### Finding the thickness of a hydrogen-capped film with (0001) faces that gives Ge (P6_3/mmc) a chosen ionisation energy

Goal: an ionisation energy of 4.355 eV for Ge (P6_3/mmc), within 0.020 eV, by choosing the thickness of a hydrogen-capped film with (0001) faces. Method: HSE03, run in VASP 6.6.1. The crystal structures were relaxed beforehand with r2SCAN. Only the settings 6.6, 9.9, 13.2 and 16.5 Å are open to us.

The first run, at 13.2 Å, gives 4.421 eV.

The value lies above the target. One point does not fix the direction. So we try 16.5 Å next, which gives 4.360 eV.

That result is close enough to the target of 4.355 eV. The search stops here.